Let me now determine at which biaxial strain in the (001) plane the in-plane stress of SiGe (zinc blende) equals -2.4 GPa to within 0.2 GPa. I calculate it with Tersoff, running LAMMPS 22 Jul 2025. My calculations are limited to the following settings: -1.6, -0.8, +0.8 and +1.6 %.

The first run, at +1.6 %, gives 2.3 GPa. The value so far is too high. Since more stretching needs more tensile stress, I move to -0.8 %, which gives -1.3 GPa.

The linear estimate from the last two runs is about -1.53 %. The nearest setting I can use is -1.6 %, and there I obtain -2.5 GPa. The result lies within the tolerance of the target, so I am done after three runs.

I collect every run from the steps above in the following table, in the order in which they were made.

| strain (%) | in-plane stress (GPa) |
|---|---|
| 1.6 | 2.3 |
| -0.8 | -1.3 |
| -1.6 | -2.5 |